### Finding a crystal with a set effective electron mass among crystals of space group P-3m1

Our task is to find, among 11 crystals of space group P-3m1, a crystal whose effective electron mass is 0.42 mₑ, within 0.02 mₑ. Each candidate is calculated in turn with r2SCAN, using VASP 6.6.1.

We start from values of band gap that were already calculated for every candidate:

```
candidate  band gap (eV)
SrZn2N2              0.9
BaHfN2O8             3.7
AlGaAg2O4            1.5
KTlBr2               3.7
LaAl2BiO6            2.6
CsAu3O2              2.2
CdPb2Te3             0.3
Ca2NF                1.9
NaLiSe2              0.7
GaInCu2O4            0.8
Hf2SnO6              3.3
```

For crystals of space group P-3m1, earlier results suggest that band gap and effective electron mass mostly rise together. A candidate with a larger band gap is therefore likely to have a larger effective electron mass, and we choose accordingly. First we calculate SrZn2N2 and find 0.13 mₑ. We fall short of the target, so the next candidate is CsAu3O2, with a larger band gap of 2.2 eV. Its result is 1.02 mₑ. A straight line through the last two results puts the target at a band gap of about 1.3 eV. Among the crystals left, AlGaAg2O4 comes nearest, with 1.5 eV, and it gives 0.41 mₑ. The search is finished, since this crystal comes close enough to 0.42 mₑ. It took three runs.